This workflow searches for the strain along [010] under uniaxial stress that brings the mean nearest-neighbour distance of Al4NiCuIr2 (Cmmm) to 2.5596 Å (tolerance 0.0006 Å). Each run is a PET-OMat-S calculation in UPET 0.3.1. No intermediate settings are available, as runs are limited to -1.2, 0, +1.2 and +2.4 %.

We start at 0 %, which gives 2.5511 Å. Because stretching a crystal usually moves its atoms apart and the current value is too low, the workflow selects +1.2 % as the next setting. It returns 2.5552 Å. Drawing a straight line through the two most recent points suggests about +2.5 %. The closest setting that can be used is +2.4 %, yielding 2.5594 Å. That is within the tolerance of the target value, and no further runs are needed.